Choice of strain along [11-20] under uniaxial stress for a target transverse strain in Os (hcp)

This entry determines, by PBEsol calculations in CP2K, the strain along [11-20] under uniaxial stress at which Os (hcp) attains a transverse strain of 0.211 % within 0.050 %. The available settings are limited to -2, -1, +1 and +2 %. No other settings can be run.

At +2 % the result is −0.454 %. I next try +1 %, because the current value is too low and a crystal that is stretched in one direction usually shrinks across it. The run gives −0.227 %. A straight line through the last two runs reaches the target at about −0.9 %. The nearest setting available is −1 %, which gives 0.228 %. This result lies close enough to 0.211 %, and the search ends after three runs.

I list all runs described above in the order in which I made them.

| strain (%) | transverse strain (%) |
|---|---|
| 2 | −0.454 |
| 1 | −0.227 |
| −1 | 0.228 |